The pressure that gives InSe (R3m) a chosen lattice parameter c

Calculations with PBE+D3(BJ), run in VASP, were used to find the pressure that brings the lattice parameter c of InSe (R3m) to 23.9558 Å, allowing a deviation of 0.0600 Å. Calculations for this entry are available only at 0, 1.5, 3 and 4.5 GPa.

Starting at 1.5 GPa, the calculation gives 24.3185 Å.
The value so far is too high, and since pressure usually shortens the lattice parameters, the next setting to try is 3 GPa, which gives 23.9690 Å.
The result lies within the allowed deviation from the target, so the search ends after two runs.